This search covers 12 crystals of space group Pmmm that contain bromine. The target is an effective hole mass of 0.34 mₑ, within 0.03 mₑ. We run PBEsol in VASP 6.6.1 for one candidate at a time.

For each candidate, the band gap is known from earlier work. Here are the values.

```
candidate      band gap (eV)
Cs2GeSnI4Br2             0.9
Cs2SnPbBr3Cl3            0.8
Cs2SnPbI5Br              0.6
MgAgHBr2                 1.9
Rb2SnPbIBr5              0.6
Cs2CdPbBrCl5             1.0
Cs2CdPbBr5Cl             0.6
Tl2SnPbIBr5              0.5
NaCdHBr2                 1.5
Cs2Pb2I2BrCl3            1.3
Cs2CdPbBr3Cl3            0.9
CsSnBr2Cl                1.7
```

For crystals of space group Pmmm that contain bromine, earlier results show that a larger band gap mostly goes with a larger effective hole mass. We use this to pick the next candidate.

We start with Rb2SnPbIBr5. Its effective hole mass comes out as 0.07 mₑ.

The result is too low. Next comes a crystal with a larger band gap. We take Cs2CdPbBrCl5 (1.0 eV) and get 0.25 mₑ.

From the last two points, a straight line suggests a band gap near 1.2 eV. We take Cs2Pb2I2BrCl3, which has 1.3 eV. The result is 0.15 mₑ.

The rule of thumb fails for Cs2Pb2I2BrCl3. Its result moved away from the target. So the band gap alone does not decide it. We go on. Since the result falls short of the target, I choose CsSnBr2Cl, with a larger band gap of 1.7 eV. It yields 0.35 mₑ.

This matches the target of 0.34 mₑ. The search ends here.